At what biaxial strain in the (001) plane does the mean nearest-neighbour distance of RuO2 (rutile) come to 1.9334 Å, within 0.0020 Å? Calculations with LDA in SIESTA 5.4.2 answer this. The runs are restricted to -1, 0, +1 and +2 %.

Initially, at 0 %, the value is 1.9228 Å. The value so far is too low. Since stretching a crystal usually moves its atoms apart, the next run uses +2 %, which gives 1.9465 Å. A straight line through the last two runs reaches the target at about +0.9 %, and the nearest available setting, +1 %, gives 1.9348 Å. As this lies within the tolerance, no further runs are needed. The search took three runs.